# Looking for the right minimum optical phonon frequency among crystals of space group Imm2

Out of 9 crystals of space group Imm2, which one has a minimum optical phonon frequency of 68.78 cm⁻¹, within 4.00 cm⁻¹? We calculate minimum optical phonon frequency one candidate at a time with PBEsol in VASP. The table below collects the mean nearest-neighbour distance of the candidates, as found in earlier calculations.

```json
[
  {"candidate": "TiWAs2", "mean nearest-neighbour distance (Å)": 2.54},
  {"candidate": "AlIn2SbN2", "mean nearest-neighbour distance (Å)": 2.16},
  {"candidate": "Hg5TeSe2S2", "mean nearest-neighbour distance (Å)": 2.63},
  {"candidate": "Cd5TeSe2S2", "mean nearest-neighbour distance (Å)": 2.59},
  {"candidate": "MgHg2S3", "mean nearest-neighbour distance (Å)": 2.48},
  {"candidate": "Si9Sn", "mean nearest-neighbour distance (Å)": 2.37},
  {"candidate": "Al2BAs3", "mean nearest-neighbour distance (Å)": 2.22},
  {"candidate": "Si4SnC5", "mean nearest-neighbour distance (Å)": 1.91},
  {"candidate": "Zn5TeSe2S2", "mean nearest-neighbour distance (Å)": 2.39}
]
```

For crystals of space group Imm2, a larger mean nearest-neighbour distance has mostly gone with a lower minimum optical phonon frequency in earlier results, so that's a useful guide here.

The first candidate is Cd5TeSe2S2, which gives 33.42 cm⁻¹. Since the result is below the target, we pick Zn5TeSe2S2 with its smaller mean nearest-neighbour distance of 2.39 Å. That gives 47.53 cm⁻¹. A straight line through the last two results puts the target at a mean nearest-neighbour distance of about 2.09 Å. The closest remaining candidate is AlIn2SbN2, at 2.16 Å, and it gives 65.96 cm⁻¹. That's within the tolerance of the target, so we have found our crystal.